This section finds the biaxial strain in the (010) plane at which the in-plane stress of TiO2 (Pbcn) comes to −8.920 GPa, within 0.900 GPa, using calculations with PBEsol in VASP 6.6.1. Calculations are available only at -2.4, -1.2, +1.2 and +2.4 %.

Starting at +1.2 %, the result is 4.338 GPa. The value found up to this point is too high. More stretching needs more tensile stress, so the search moves to −2.4 %, where the result is −8.747 GPa. This meets the target of −8.920 GPa within the tolerance, which ends the search.